Target band gap search in crystals of space group Imm2

Among 9 crystals of space group Imm2, we look for a band gap of 2.30 eV, to within 0.03 eV, running MGGAC in VASP for one candidate after another. Structures used here were relaxed beforehand with r2SCAN. For guidance, the known mean atomic mass of each candidate appears in the following table.

\begin{tabular}{lr}
\hline
candidate & mean atomic mass (u) \\
\hline
Ga3AsP2 & 57.67 \\
Al3AsP2 & 36.30 \\
In3AsP2 & 80.22 \\
Al2Ga2InN5 & 37.83 \\
Al5As4P & 46.56 \\
Ga5As4P & 67.93 \\
Al2Ga2InAs5 & 68.28 \\
Al2Ga2InP5 & 46.31 \\
In5As4P & 90.48 \\
\hline
\end{tabular}

For crystals of space group Imm2, a higher mean atomic mass has mostly gone with a smaller band gap in earlier results. The choice is guided by that.

For Al2Ga2InN5, the first candidate, the band gap is 2.17 eV.

That is too low, so a crystal with a lower mean atomic mass is next: Al3AsP2, whose mean atomic mass is 36.30 u. It gives 2.29 eV.

This crystal is the one sought, matching 2.30 eV. The search ends after two runs.